This search looked for the thickness of a film with (001) faces that brought the minimum direct gap of SiO2 (P4_32_12) to 4.375 eV, within 0.020 eV, using r2SCAN calculations in VASP. All crystal structures came from an earlier relaxation with LDA. Runs were possible only at 5.2, 8.6, 12 and 15.5 Å.

The first run, at 12 Å, gave 4.468 eV. The value was above the target. With only one run the direction was unknown, so a second run followed at 5.2 Å, giving 4.051 eV.

The runs at 5.2 Å and 12 Å bracketed the target. A run at 8.6 Å, between the two, gave 4.375 eV. That value was close enough to 4.375 eV, and the search stopped there, having taken three runs.